To locate the isotropic strain giving an energy above the undeformed crystal of 4 meV/atom (within 1 meV/atom) for CsSnI3 (cubic perovskite), a series of PBEsol calculations was run in the unnamed plane-wave code. The grid of settings comprised -3, -2.4, -1.8, -1.2 and −0.6 % only.

The initial setting was −0.6 %, giving 1 meV/atom. The run so far had given a value that was too low. The next setting, −1.8 %, was taken on the side indicated because the energy rises as the crystal is deformed further. It yielded 8 meV/atom. Since the results at −1.8 % and −0.6 % bracketed the target, −1.2 % was chosen next and gave 4 meV/atom. This lay close enough to the target of 4 meV/atom, and the search stopped after three runs.